This search looks for an effective hole mass of 1.82 mₑ, within 0.07 mₑ, among 13 crystals that contain germanium. Each candidate is calculated in turn, using LDA in SIESTA.

The table lists the band gap of each candidate from earlier calculations.

```
candidate      structure  band gap (eV)
Ti4PdPt3Ge4        P-43m           0.86
BaGeCO              P3m1           0.55
LiSiGeN3              Cm           3.84
Mg2GeSnN4             Pc           1.92
Rb3Ge3I6Br2Cl         Cm           0.42
Ge3SnSe3S             Pm           0.45
Si6Ge                R3m           0.40
Si3GeO8             Pmmm           3.86
ZnGeSn2O6             R3           0.82
TiSi2GeO8           P3m1           4.46
GePbC2             P-4m2           0.74
Si6GeSnO16          C2/m           3.41
Mg2GeO4           spinel           3.17
```

The search relies on a rule for crystals that contain germanium. From earlier results, those with a larger band gap mostly show a larger effective hole mass.

We start with Mg2GeSnN4. It gives 0.49 mₑ. This falls short. The next candidate, TiSi2GeO8, has a larger band gap of 4.46 eV. Its result is 1.82 mₑ. This crystal meets the target of 1.82 mₑ. The search ends here.